Among 9 crystals of space group P4/mmm, I searched for one whose maximum zone-centre phonon frequency without LO shift is 200 cm⁻¹ to within 30 cm⁻¹. Each candidate was calculated separately with PET-MAD-S 1.6 in UPET 0.3.1.

I list the candidates with their mean atomic mass, which was available before the search.

```json
[
  {"candidate": "NbPtRh2", "mean atomic mass (u)": 123.5},
  {"candidate": "K2NaBiF6", "mean atomic mass (u)": 42.4},
  {"candidate": "BaYSe2F", "mean atomic mass (u)": 80.6},
  {"candidate": "AgIr2W", "mean atomic mass (u)": 169.0},
  {"candidate": "Sr2BiH", "mean atomic mass (u)": 96.3},
  {"candidate": "K2SnPbH6", "mean atomic mass (u)": 41.0},
  {"candidate": "GePbB12", "mean atomic mass (u)": 29.3},
  {"candidate": "HfTiN2", "mean atomic mass (u)": 63.6},
  {"candidate": "SrCaF4", "mean atomic mass (u)": 33.9}
]
```

Earlier results for crystals of space group P4/mmm show that those with a higher mean atomic mass mostly have a lower maximum zone-centre phonon frequency without LO shift. I use this to guide the choice.

I began with HfTiN2, whose maximum zone-centre phonon frequency without LO shift I calculated as 545 cm⁻¹. The result is above the target. Next came Sr2BiH, with a higher mean atomic mass of 96.3 u, which gave 708 cm⁻¹. Against the rule of thumb, Sr2BiH moved away from the target. Since the mean atomic mass does not decide everything, I carried on. To bring the value down, I picked AgIr2W, with a higher mean atomic mass (169.0 u), and got 191 cm⁻¹. This crystal is the one I was looking for.